The question is which of 9 crystals of space group P31m that contain sulfur has a Young's modulus of 93.54 GPa, within 2.00 GPa. Candidates were calculated one after another with Stillinger-Weber using LAMMPS.

The candidates are listed below together with their volume per atom, as determined in earlier calculations.

| candidate | volume per atom (Å³) |
|---|---|
| ZnHg8Te6S3 | 29.93 |
| Cd6Te3SeS2 | 29.66 |
| Zn6Te3SeS2 | 24.72 |
| Hg6Te3SeS2 | 29.62 |
| ZnCd5SeS5 | 24.44 |
| Cd12Te2SeS9 | 26.44 |
| Cd6TeS5 | 26.19 |
| Zn2Cd2TeSe2S | 25.78 |
| Zn6Te5S | 26.76 |

Earlier results for crystals of space group P31m that contain sulfur show that those with a larger volume per atom mostly have a lower Young's modulus. This relation was used to guide the choice of candidates.

The calculation for ZnHg8Te6S3, taken first, gave 46.13 GPa. This result is too low, so a candidate with a smaller volume per atom was taken next: Zn6Te3SeS2, with a volume per atom of 24.72 Å³. It gave 93.37 GPa. Since the result corresponds to the target of 93.54 GPa, this crystal was taken as the one sought.